At which pressure the maximum zone-centre phonon frequency without LO shift of Si7Ge (Cmm2) comes to 608.86 cm⁻¹, within 2.00 cm⁻¹, is settled here by calculations with Tersoff in LAMMPS. Only the settings 0, 1.5, 3 and 4.5 GPa were available for the runs.

The first run, at 0 GPa, gives 568.30 cm⁻¹. Because the opening run already used the outermost setting and came out too low, the search could move in one direction only. The next run used 3 GPa, with the result 595.55 cm⁻¹. Drawing a straight line through the last two results puts the target at about 4.5 GPa, so the next run is at 4.5 GPa, the nearest setting available. It gives 608.01 cm⁻¹. Since this result is close enough to the target of 608.86 cm⁻¹, the search ends.

The table below lists all runs described above, in the order in which they were carried out.

| pressure (GPa) | max. phonon at Γ, no LO shift (cm⁻¹) |
|---|---|
| 0 | 568.30 |
| 3 | 595.55 |
| 4.5 | 608.01 |